# Search among crystals that contain scandium for a target elastic constant C44

The question was which of 12 crystals that contain scandium came to an elastic constant C44 of 22 GPa, within 3 GPa. Candidates were calculated one after the other with PET-OMat-S in UPET.

The table below records the volume per atom of the candidates, taken from earlier calculations.

| candidate | volume per atom (Å³) |
|---|---|
| Sc2SeS (R-3m) | 19.22 |
| Y2Sc6CN (Fm-3m) | 20.60 |
| ScTaPd2Pb2 (R3m) | 21.98 |
| GdScIr4 (F-43m) | 17.65 |
| ScN (zinc blende) | 14.67 |
| Sr2ScVO6 (P4/mmm) | 12.84 |
| Sc4Al2InN7 (R3m) | 10.86 |
| ScAlAu (P6_3mc) | 18.55 |
| Mg3Sc (Cu3Au type) | 22.97 |
| Sc2CS (P3m1) | 20.13 |
| ScFe2 (cubic Laves) | 14.02 |
| La3ScAg4 (Im-3m) | 26.27 |

Previous results for crystals that contain scandium had shown that the elastic constant C44 was mostly lower where the volume per atom was larger. This was used to pick candidates. Run 1 was on GdScIr4. The elastic constant C44 came to 93 GPa. Since the value was too high, the next candidate needed a larger volume per atom. La3ScAg4, at 26.27 Å³, was run and gave 22 GPa. The value fell within the tolerance, so the search ended with this crystal.